## Identifying which of the crystals of two elements meets a set volume per atom

This search looked for a crystal among 10 crystals of two elements whose volume per atom was 13.8 Å³ to within 0.8 Å³. Each candidate was calculated separately with rev-vdW-DF2 in VASP. Each candidate is listed below with its mean atomic mass, which was known before the search.

| candidate | mean atomic mass (u) |
|---|---|
| HgSe (P3_121) | 139.8 |
| PtTe (R-3m) | 161.3 |
| GeSe (Pnma) | 75.8 |
| TiSe (P4/nmm) | 63.4 |
| InAs (wurtzite) | 94.9 |
| FeO (rock salt) | 35.9 |
| CuTe (Pmmn) | 95.6 |
| EuS (zinc blende) | 92.0 |
| PbTe (rock salt) | 167.4 |
| MoTe2 (P2_1/m) | 117.0 |

The choice was guided by earlier results for crystals of two elements: in most of them, a higher mean atomic mass came with a larger volume per atom.

HgSe was calculated first and gave 24.0 Å³. The value was too high. The search moved to a lower mean atomic mass with GeSe (75.8 u), which gave 23.5 Å³. To bring the value down toward the target, FeO was taken next for its lower mean atomic mass of 35.9 u. The result was 9.8 Å³. A straight line through the last two results put the target at a mean atomic mass of about 47.5 u. Of the remaining candidates, TiSe came nearest, with 63.4 u, and it gave 22.9 Å³. The search ended without a match. Based on the results so far and the rule that guided the search, the wanted crystal was expected to have a mean atomic mass between 35.9 u and 63.4 u, but none of the untried candidates fell in that range. The closest result was that of FeO, at 9.8 Å³.